Problem: from 11 films with (010) faces, find a crystal with an ionisation energy of 6.557 eV (tolerance 0.070 eV). The ionisation energy is computed with HSE06@PBE in GPAW 26.7.0 for one candidate at a time. Before these calculations, the structures had been relaxed with a different method, PBE.

For each candidate, the table lists the band gap obtained in earlier calculations.

```
candidate,crystal structure,film,band gap (eV)
Cd3Te2Se(010),Imm2,20.6 Å,1.492
BaCl2(010),Pnma,9.4 Å,6.338
NaAlO2(010),Pna2_1,10.6 Å,4.630
MgSiN2(010),Pna2_1,6.5 Å,3.896
Pb2O3(010),P2_1/c,5.8 Å,2.200
SiGe2Sn3C6(010),Cm,15.3 Å,1.203
Ga2InN3(010),Cm,5.0 Å,1.527
Ta2O5(010),Pmmn,19.7 Å,2.899
ZnCd3Te2Se2(010),Cm,4.4 Å,2.716
Al4As3F3(010),Cm,4.0 Å,3.124
SiGeN2O(010),Cc,11.4 Å,3.722
```

The choice is guided by a trend seen in earlier results for films with (010) faces: where the band gap is larger, the ionisation energy is mostly higher.

For NaAlO2(010), chosen first, the result is 7.001 eV.

The result is above the target. The next candidate should have a smaller band gap, and SiGeN2O(010) (band gap 3.722 eV) gives 7.518 eV.

Against the rule of thumb, SiGeN2O(010) lies further from the target than the previous candidate. Factors other than the band gap also play a part. The search continues. A candidate with a smaller band gap should bring the value down. The next one is Ga2InN3(010), whose band gap is 1.527 eV, and it gives 5.880 eV.

A straight line through the last two results puts the target at a band gap of about 2.434 eV. Of the remaining candidates, Pb2O3(010) comes nearest (2.200 eV) and gives 6.527 eV.

Since this value is within the tolerance of the target, the crystal is the one sought, found after four runs.